The bulk modulus of crystals of space group Fm-3m and the search for a target value

Which of 11 crystals of space group Fm-3m has a bulk modulus of 64.8 GPa, within 9.0 GPa? We calculated the bulk modulus with r2SCAN in the unnamed plane-wave code, one candidate at a time.

The table below lists the volume per atom of each candidate from earlier calculations.

| candidate | volume per atom (Å³) |
|---|---|
| MnFeNi6 | 11.002 |
| Cs2NaMoF6 | 17.236 |
| MnFePt6 | 14.825 |
| Ba2NbRuO6 | 13.302 |
| MnFePd6 | 14.591 |
| Cs2WCl6 | 30.470 |
| Sr2LiReO6 | 12.082 |
| CoPt7 | 14.948 |
| Sr2MgReO6 | 12.251 |
| Ca6AuSiN2 | 22.083 |
| K2SeBr6 | 32.166 |

The choice of candidates followed a trend from earlier results for crystals of space group Fm-3m. In these, the bulk modulus mostly falls as the volume per atom rises. CoPt7 was calculated first. It gives 257.0 GPa. To lower the result, we chose Cs2WCl6, whose volume per atom is larger (30.470 Å³). This gives 12.4 GPa. To raise the result, we chose Ca6AuSiN2, whose volume per atom is smaller (22.083 Å³). This gives 60.7 GPa. This crystal meets the target of 64.8 GPa, and the search ends.